Target: estimated Vickers hardness of 11.34 GPa, within 0.40 GPa, among 10 crystals of three elements. Method SevenNet-0, program SevenNet, one candidate per run.

From earlier calculations, the bulk modulus is available for every candidate. These values are tabulated below.

| candidate | bulk modulus (GPa) |
|---|---|
| GaAlSb2 (R3m) | 45.2 |
| GaAlAs2 (R3m) | 63.0 |
| AlGa2P3 (P3m1) | 74.9 |
| GaAlP2 (R3m) | 77.6 |
| AlIn3P4 (P-43m) | 60.6 |
| GaIn3P4 (P-43m) | 59.0 |
| Si4GeSn3 (R3) | 53.4 |
| Si10GeSn (Cm) | 78.6 |
| Si3Ge3N8 (R3) | 220.1 |
| GaAlAs2 (I-42d) | 62.5 |

For crystals of three elements, a higher bulk modulus has mostly been found together with a higher estimated Vickers hardness in earlier results. The next candidate was selected on this basis.

For AlIn3P4, taken first, the estimated Vickers hardness is found to be 4.30 GPa. Since the result is too low, Si10GeSn follows, its bulk modulus being higher at 78.6 GPa. It gives 5.77 GPa. The value falls short of the target. A higher bulk modulus is chosen, that of Si3Ge3N8 (220.1 GPa), giving 17.22 GPa. Result after three runs: the interval from 78.6 GPa to 220.1 GPa is indicated for the bulk modulus, but no candidate left untried lies inside it. The nearest value was 5.77 GPa, found for Si10GeSn. The search is recorded as ending without a match.